For AlGa5As5P (P3m1), the aim is a band gap of 0.446 eV, within 0.006 eV, by adjusting the strain along [1-100] under uniaxial stress. Each run is calculated with PBE in ABINIT 10.8.3. Calculations are available only at 0, +0.5, +1 and +1.5 %.

At 0 %, the first run yields 0.485 eV.

The value from the first run, made at an extreme setting, exceeds the target. With the search thus confined to one side, +0.5 % follows and gives 0.450 eV.

This is close enough to the target, and two runs suffice.